Using PBEsol in the unnamed plane-wave code, I calculate the longitudinal speed of sound of one candidate at a time, looking among 12 crystals of three elements for a value of 7.2 km/s within 0.3 km/s. Earlier calculations supply the following mean nearest-neighbour distances for the candidates.

| candidate | mean nearest-neighbour distance (Å) |
|---|---|
| Si3CN4 (Pm) | 1.634 |
| MgRh2O4 (spinel) | 2.018 |
| Lu2Si2O7 (C2/m) | 1.736 |
| NbVN2 (Pmm2) | 2.113 |
| GaB5P6 (P31m) | 1.994 |
| TaSbO4 (Cmmm) | 2.028 |
| SiGe3Sn2 (P3m1) | 2.517 |
| Ti3C2N (I4/mmm) | 2.121 |
| Th8CdCu3 (P422) | 2.960 |
| IrSnSe (P2_1/c) | 2.514 |
| NiAu2Sn (P4/mmm) | 2.809 |
| BaZnO2 (Cmcm) | 2.162 |

Within crystals of three elements, earlier results link a larger mean nearest-neighbour distance to a lower longitudinal speed of sound in most cases. I let this steer the search. Starting with GaB5P6, I obtain 9.8 km/s. Above the target, so the next candidate should have a larger mean nearest-neighbour distance. IrSnSe, at 2.514 Å, gives 4.7 km/s. From a straight line through the two latest results, the target lies near a mean nearest-neighbour distance of 2.259 Å. BaZnO2, with 2.162 Å, is closest and gives 5.1 km/s. The result is below the target. Next is MgRh2O4, whose mean nearest-neighbour distance is smaller at 2.018 Å. It gives 6.3 km/s. After four runs, I find no untried candidate with a mean nearest-neighbour distance between 1.994 Å and 2.018 Å, which is the range where the results so far and the search rule place the wanted crystal. The closest result was that of MgRh2O4, at 6.3 km/s.